# Adjusting share of Si replaced by Sn to reach a target bulk modulus for SiGe (wurtzite)

At which share of Si replaced by Sn does the bulk modulus of SiGe (wurtzite) equal 53.9 GPa, within 1.0 GPa? PBE calculations in the unnamed code are used to answer this. Runs are available at 0, 33.3, 66.7, 83.3 and 100 % and at no intermediate or further settings.

Starting at 0 %, the calculated value is 74.1 GPa. With the first run at the edge of the range giving too high a value, the search could only move in one direction. 33.3 % was therefore used next and gave 63.5 GPa. Drawing a straight line through the last two points puts the target near 63 %. The run at 66.7 %, the nearest available setting, gives 53.9 GPa. The result is within the tolerance, which ends the search. In total, three runs were needed.